The task is to find which of 10 crystals that contain niobium has a formation energy of -0.25 eV/atom, within 0.06 eV/atom. For this, the formation energy of one candidate after another is calculated with LDA, using SIESTA 5.4.2.

Earlier calculations have provided the mean nearest-neighbour distance of all candidates. They are collected in the following table.

```
candidate,structure,mean nearest-neighbour distance (Å)
Nb6AlSb,Pm-3,2.610
Nb2Mo2TeSe6S,P3m1,2.553
Ta2NbN3,P-6m2,2.199
TaNbH2S6,R3,1.960
TiNb2CN2,P3m1,2.156
Nb2CN,C2/m,2.184
NbPCl,R3m,2.477
NbSi2,P6_422,2.561
NbBi2SbI2,P-6m2,3.060
NaLiTaNbO6,R3,1.964
```

From earlier results it is known that, for crystals that contain niobium, the formation energy is mostly higher when the mean nearest-neighbour distance is larger. This rule, which is limited to crystals that contain niobium, is followed here. To begin with, the formation energy of NbPCl is calculated. It is -0.83 eV/atom. A larger mean nearest-neighbour distance should bring the value up, so Nb6AlSb is chosen, with 2.610 Å. Its result is -0.23 eV/atom. This crystal is therefore the one that was looked for, and the search is complete.